We sought the biaxial strain in the (001) plane at which the band gap of Al5Ga3N8 (Cm) reaches 4.726 eV, within 0.006 eV, using HSE06@PBE calculations in GPAW 26.7.0. All calculations were performed on structures relaxed beforehand with PBEsol. Within this study, runs can be made at -1.5, -1, -0.5 and 0 % and at no other setting.

A first calculation at 0 % results in 4.594 eV. -0.5 % was tried next, because the first run, made at the end of the range of settings, gave a value that was too low and left candidates on one side only. It gave 4.640 eV. The linear estimate from the last two runs is about -1.43 %. Choosing the nearest setting, -1.5 %, gives 4.723 eV. The result agrees with the target of 4.726 eV within the tolerance, so the search stopped here.